I searched 8 silver-doped crystals for a change in volume per atom of 6.2 % within 0.1 %. The change in volume per atom of each candidate was computed individually with PET-OMat-S in UPET. Earlier calculations give the distance to the site's neighbours for every candidate, as shown below.

```json
[
  {"candidate": "SiGeO4", "crystal structure": "Cmmm", "defect": "Ag-doped, cell of 24 atoms", "mean distance to neighbours (Å)": 2.03},
  {"candidate": "ZrNi2", "crystal structure": "cubic Laves", "defect": "Ag-doped, cell of 24 atoms", "mean distance to neighbours (Å)": 2.55},
  {"candidate": "CdCuF4", "crystal structure": "I4/mcm", "defect": "Ag-doped, cell of 24 atoms", "mean distance to neighbours (Å)": 2.10},
  {"candidate": "ZnCdO2", "crystal structure": "P3m1", "defect": "Ag-doped, cell of 32 atoms", "mean distance to neighbours (Å)": 2.23},
  {"candidate": "AlInCdO4", "crystal structure": "R3m", "defect": "Ag-doped, cell of 28 atoms", "mean distance to neighbours (Å)": 2.23},
  {"candidate": "CdS", "crystal structure": "rock salt", "defect": "Ag-doped, cell of 32 atoms", "mean distance to neighbours (Å)": 2.78},
  {"candidate": "ZnSiO3", "crystal structure": "R-3", "defect": "Ag-doped, cell of 40 atoms", "mean distance to neighbours (Å)": 2.17},
  {"candidate": "TiSi", "crystal structure": "Pnma", "defect": "Ag-doped, cell of 32 atoms", "mean distance to neighbours (Å)": 2.67}
]
```

For silver-doped crystals, earlier results indicate that the change in volume per atom is mostly smaller where the distance to the site's neighbours is larger. I chose the candidates accordingly. I began with Ag-doped ZnSiO3, which gave 2.4 %. With the result too low, a smaller distance to the site's neighbours was called for, and Ag-doped SiGeO4 (2.03 Å) came next, giving 6.2 %. With this result inside the tolerance, this crystal is the one sought, found after two runs.